We look for the share of Ni replaced by Cu at which NiPtGe (Pmmn) has a lattice parameter a of 2.8594 Å, within 0.0004 Å, using PET-MAD-S 1.6 calculations in UPET. Calculations are available only at the following settings: 0, 8.33, 12.5 and 25 %.

At 12.5 %, the result is 2.8608 Å. Since the result is too high and one run cannot tell the direction, a second run follows at 0 %. It gives 2.8513 Å.

With the target between the values at 0 % and 12.5 %, the setting 8.33 % is tried. It yields 2.8586 Å. The search ends without a match. Settings 8.33 % and 12.5 % are neighbours, and their results enclose the target of 2.8594 Å, yet both miss the tolerance. Closest is 8.33 % at 2.8586 Å. Linear interpolation places the target near 9.8 %.